Calculations with DD-r2SCANH, run in the unnamed plane-wave code, are used to find the shear strain between [11-20] and [0001] at which PtS2 (CdI2 type) has a band gap of 1.020 eV to within 0.010 eV. The geometries used were relaxed with HSE06+D3 in advance. Calculations are restricted to 0, +2.25, +4.5 and +6.75 %, with no values in between.

Starting at +4.5 % gives 1.062 eV. The value is too high. With only one run the direction is unknown, so a second run follows at +6.75 %, giving 0.994 eV. No setting meets the target. +4.5 % and +6.75 % are neighbours, and 1.020 eV lies between their results, but neither is within the tolerance. The closest is +6.75 %, at 0.994 eV. A straight line between the two reaches 1.020 eV at about +5.9 %.